The task is to find the biaxial strain in the (0001) plane for which the volume per atom of Al3As2P (P3m1) equals 21.78 Å³, allowing 0.08 Å³. Runs are done with r2SCAN in GPAW. Calculations are limited to the settings -2.4, -1.2, 0, +1.2 and +2.4 %.

Began at 0 % and got 22.13 Å³.

As the value is too high and stretching a crystal usually gives it more volume, the search moves to -1.2 %. This gives 21.73 Å³. Inside the tolerance, so search finished. Total: two runs.